The aim of this series is to determine at which pressure the volume per atom of ZnS (zinc blende) reaches 19.57 Å³, within 0.07 Å³. Calculations with Stillinger-Weber in LAMMPS 22 Jul 2025 are used to answer this. It should be noted that results can be obtained only at 0, 1.5, 3 and 6 GPa.

The initial run was made at 1.5 GPa and produced 19.42 Å³. The value obtained so far is too low. Since pressure lowers the volume per atom, the next run was made at 0 GPa, which gives 19.75 Å³. The available settings do not permit a result within the tolerance. The results for 0 GPa and 1.5 GPa, which are adjacent, bracket the target of 19.57 Å³ without either falling inside the tolerance. The setting 1.5 GPa comes nearest, with 19.42 Å³, and linear interpolation gives an estimate of about 0.8 GPa for the target.